The target is a volume per atom of 15.37 Å³ for HfTa2Si6 (C222), within 0.03 Å³. We calculate with PBE in GPAW 26.7.0 to locate the biaxial strain in the (010) plane that gives it. Runs are available at 0, +0.8, +1.6 and +2.4 % and at no other setting.

A first calculation at 0 % gives 15.18 Å³. It is known that stretching a crystal usually gives it more volume. As the present result is too low, the search continues with +1.6 % and finds 15.58 Å³. A straight line through the two latest points meets the target near +0.76 %. At +0.8 %, the closest available setting, we obtain 15.38 Å³. That meets the target of 15.37 Å³ within the tolerance, and the search stops after three runs.